**Search of lead-doped crystals for a wanted substitution energy**

A crystal with a substitution energy of 4.90 eV, within 0.20 eV, was sought among 10 lead-doped crystals. The substitution energy was calculated for one candidate after another with PET-OMAD-S in UPET. For each candidate the distance to the site's neighbours was known beforehand from earlier calculations, as shown in the following table.

```
candidate,crystal structure,defect,mean distance to neighbours (Å)
Nb2AlC,P6_3/mmc,"Pb-doped, cell of 32 atoms",3.021
TaNbC2,P-6m2,"Pb-doped, cell of 36 atoms",2.510
AuSb2,Pa-3,"Pb-doped, cell of 24 atoms",2.878
Al2Ga3SbAs4,R3m,"Pb-doped, cell of 30 atoms",2.730
Zr5Ga3O,P6_3/mcm,"Pb-doped, cell of 36 atoms",2.846
ScInN2,P4/mmm,"Pb-doped, cell of 32 atoms",2.372
Ga2InBi2Sb,P3m1,"Pb-doped, cell of 24 atoms",2.997
Sc2AlN3,Immm,"Pb-doped, cell of 30 atoms",2.289
GaIn3As2P2,Cm,"Pb-doped, cell of 32 atoms",2.673
Ga2Cu,P4/mmm,"Pb-doped, cell of 24 atoms",2.851
```

For lead-doped crystals, a larger distance to the site's neighbours has been found in earlier results to go mostly with a lower substitution energy. The choice was guided by this.

The first calculation was done for Pb-doped Zr5Ga3O and gave a substitution energy of 2.18 eV.

Too low a result was obtained, and the next candidate, Pb-doped TaNbC2, was picked for its smaller distance to the site's neighbours of 2.510 Å. Its result is 4.83 eV.

This agrees with the target of 4.90 eV within the tolerance, and the search was concluded with this crystal. In total, two runs were made.